## Which strain along [1-100] under uniaxial stress gives S (P3_221) the required band gap

We search for the strain along [1-100] under uniaxial stress that brings the band gap of S (P3_221) to 1.724 eV within 0.002 eV, using PBE in GPAW. Before these runs, PBE+D3(BJ) relaxes each crystal structure. The available runs cover -3, -1.5, 0, +1.5 and +3 % and no settings in between.

We start at 0 % and obtain 1.707 eV. That is too low, and one run does not show which way to go, so the second run uses −3 %. It gives 1.627 eV. The direction is wrong. A run on the other side, at +3 %, yields 1.724 eV. This is close enough to 1.724 eV to meet the tolerance, so no further runs follow.